For Ni3Si (Cu3Au type), we want a volume per atom of 10.711 Å³ (within 0.008 Å³) and ask which strain along [110] under uniaxial stress gives it. Calculations with PBE in VASP 6.6.1 were used to find out. The calculations could be done at -2.4, -1.6, -0.8 and 0 % only.

The run at 0 % comes out at 10.767 Å³. So far the value is too high. We know that stretching a crystal usually gives it more volume, so the next step was −0.8 %, which gave 10.728 Å³. We moved in the right direction, just not far enough. Going on to −2.4 % gives 10.647 Å³. With the target between the values at −2.4 % and −0.8 %, the obvious next step is −1.6 %, which lies in between: 10.688 Å³. So the search ends without a match. The results for the neighbouring settings −1.6 % and −0.8 % bracket 10.711 Å³, but both are outside the tolerance. We report −0.8 %, which is closest with 10.728 Å³. A straight-line estimate between the two gives about −1.14 %.